Selecting one of the crystals that contain silver by its bulk modulus

Among 14 crystals that contain silver, we seek one whose bulk modulus is 38 GPa, to within 3 GPa. Each candidate is calculated in turn with PET-OMat-S, using UPET. The table below lists the formation energy of the candidates, as obtained in earlier calculations.

| candidate | formation energy (eV/atom) |
|---|---|
| LiZn3Ag4 (Im-3m) | -0.13 |
| Al3In3Co2Ag2 (Pm) | -0.12 |
| AgPSe (Pnma) | -0.06 |
| Al2Co2Ag (R-3m) | -0.03 |
| GaAgSe2 (I-42d) | -0.45 |
| CuAgSnBi (P3m1) | 0.06 |
| BaFeAgAs2 (I-4m2) | -0.37 |
| Ni5AgSn2 (Amm2) | -0.07 |
| Li2In5Ag (I4/mmm) | -0.16 |
| Al5Ag (P2/m) | -0.01 |
| AlCuAg2 (Cm) | -0.06 |
| NiCuAg4Sn2 (P-4m2) | 0.00 |
| Ag2SnTe3 (Cmc2_1) | -0.15 |
| Ag2Au3Bi (R32) | 0.02 |

Since earlier results for crystals that contain silver show that a higher formation energy mostly accompanies a higher bulk modulus, we let the formation energy guide the choice.

1. The first calculation, for CuAgSnBi, yields a bulk modulus of 55 GPa.
2. Since the value is too high, the next candidate should have a lower formation energy. We choose Al5Ag (-0.01 eV/atom), which gives 81 GPa.
3. The result for Al5Ag does not follow the expected tendency, moving away from the target. We conclude that the formation energy is not all that counts and carry on. As the result is too high, we proceed to Li2In5Ag, whose formation energy of -0.16 eV/atom is lower. The calculation gives 39 GPa.

This crystal is therefore the one sought, and the search ends here.